Matching a target volume per atom among crystals of space group Cm

To identify which of 14 crystals of space group Cm has a volume per atom of 28.14 Å³ within 0.70 Å³, we calculate the candidates one at a time with PBEsol in VASP.

The following table gives the mean atomic mass of each candidate, available before the search.

| candidate | mean atomic mass (u) |
|---|---|
| Tl2Bi2Te3Se | 161 |
| AlGa5N6 | 38 |
| Cd3PbSe2S2 | 96 |
| ZnGaCuSe3 | 73 |
| ScAl4Ga3N8 | 30 |
| HfGa4Si2GeO14 | 37 |
| ZrHf2Ti3N6 | 56 |
| Al2Ga3Sb3P2 | 69 |
| YScIn2N4 | 52 |
| Ca3NbVO8 | 30 |
| Ta2Nb4C3 | 86 |
| KLaC2O6 | 30 |
| TaSi3Ge2C2 | 54 |
| Cd6TeSe5 | 100 |

We rely on earlier results for crystals of space group Cm, in which a higher mean atomic mass mostly accompanies a larger volume per atom, to select among the candidates.

1. The first candidate, KLaC2O6, gives 13.36 Å³.
2. The value falls short of the target, and we choose Cd6TeSe5, whose mean atomic mass is higher at 100 u. It gives 29.19 Å³.
3. The last two results place the target at a mean atomic mass of about 95 u on a straight line. Nearest among the remaining crystals is Cd3PbSe2S2 (96 u), which gave 28.52 Å³.

This crystal therefore matches the target of 28.14 Å³, and the search stops after three runs.